The target is a minimum direct gap of 2.3 eV, within 0.1 eV. The candidates are 14 crystals that contain zinc. Each is calculated in turn with revPBE+D3(BJ) in CP2K. Each candidate's volume per atom was calculated before. The values are listed here.

| candidate | volume per atom (Å³) |
|---|---|
| Zn2SeS (P3m1) | 20.8 |
| ZnTe (zinc blende) | 27.9 |
| ZnF2 (fluorite) | 10.9 |
| Zn3Sb2O8 (P2_1/c) | 13.4 |
| Zn5CdSeS5 (P3m1) | 20.6 |
| Cs4ZnAsP (R3m) | 45.6 |
| ZnSnP2 (I-42d) | 22.1 |
| ZnAl2O4 (spinel) | 9.5 |
| Zn2HgTe2Se (I-4m2) | 28.1 |
| ZnSe (wurtzite) | 22.4 |
| Zn2As2O7 (C2/m) | 12.2 |
| ZnS (wurtzite) | 19.2 |
| Mg3ZnO4 (P4/mmm) | 9.6 |
| ZnTe (wurtzite) | 27.9 |

The choice rests on earlier results for crystals that contain zinc. There, a larger volume per atom mostly comes with a smaller minimum direct gap.

First candidate: Zn3Sb2O8, with a minimum direct gap of 1.0 eV. This is too low. So a crystal with a smaller volume per atom comes next. That is ZnAl2O4, with a volume per atom of 9.5 Å³. It gives 4.2 eV. The last two results define a straight line. It reaches the target at a volume per atom of roughly 11.8 Å³. The nearest candidate left is Zn2As2O7, at 12.2 Å³, which gives 2.2 eV. That is the crystal we wanted. The search took three runs.